Using SIESTA and WC, a series of runs was performed on ZnCd5Te6 (P31m) to locate the biaxial strain in the (0001) plane at which its volume per atom equals 32.151 Å³ within 0.070 Å³. The available settings are limited to -2, -1, 0, +1 and +2 %.

At 0 %, the initial calculation yields 32.688 Å³.

The result up to this point is too high. Given that stretching a crystal usually gives it more volume, the setting -2 % is taken next, and it gives 31.959 Å³.

As -2 % and 0 % enclose the target, the search continues at -1 %, where the value is 32.322 Å³.

Neither -2 % nor -1 %, the two neighbouring settings whose results enclose 32.151 Å³, comes within the tolerance. The nearer result belongs to -1 % and amounts to 32.322 Å³. A linear estimate between the two points gives about -1.5 % for the target.